**Search for a target net spin moment per atom among films that contain iron**

Using LDA in SIESTA, the net spin moment per atom is calculated for candidates from a set of 9 films that contain iron, one after another, until one reaches 1.0 μB within 0.1 μB.

Earlier calculations give the density of states near the Fermi level of each candidate, as listed in the following table.

| candidate | crystal structure | film | DOS within 0.2 eV of the Fermi level (states/eV per atom) |
|---|---|---|---|
| Fe2PdPt(110) | Pmmm | 6.5 Å | 0.9 |
| FeCoNi(010) | Imm2 | 7.0 Å | 1.3 |
| Fe2RhRu(110) | – | 8 Å, Rh at the surface | 1.5 |
| Fe2B(101) | I4/mcm | 4.7 Å | 0.9 |
| LiFeAs(100) | – | 8 Å, Li at the surface | 0.7 |
| Fe3Ni5Cu2(110) | – | 9 Å, Cu at the surface | 0.8 |
| Fe2Co3Mo(010) | – | 12 Å, Mo at the surface | 1.4 |
| Fe2CoNi2Rh(100) | – | 12 Å, Rh at the surface | 1.4 |
| Al5Fe2Ni7(110) | – | 14 Å, Fe at the surface | 0.7 |

For films that contain iron, earlier results show a general trend: where the density of states near the Fermi level is higher, the net spin moment per atom is mostly larger. This trend guides the choice. The first candidate is Fe2PdPt(110), whose net spin moment per atom comes out as 1.7 μB. The value exceeds the target. The next choice is LiFeAs(100), which has a lower density of states near the Fermi level of 0.7 states/eV per atom, and the calculation gives 0.5 μB. A linear estimate from the last two results suggests a density of states near the Fermi level of roughly 0.8 states/eV per atom. The closest remaining candidate is Fe3Ni5Cu2(110) (0.8 states/eV per atom), which yields 1.1 μB. After three runs, Fe3Ni5Cu2(110) is found to meet the target, with a calculated value of 1.1 μB.